At what strain along [11-20] under uniaxial stress does the band gap of Zn2SeS (P3m1) reach 1.29 eV, within 0.01 eV? To be settled by PBE calculations in GPAW 26.7.0. The available settings are 0, +1.5, +3 and +4.5 %. No runs are possible between or beyond them.

At 0 % the result is 1.41 eV. An end setting was used first and its value is too high. Only one side is left to search, and +1.5 % comes next, with 1.35 eV. The last two runs, joined by a straight line, meet the target at roughly +3.0 %. Using +3 %, the nearest available, gives 1.30 eV. That meets the target of 1.29 eV within tolerance. No further runs needed.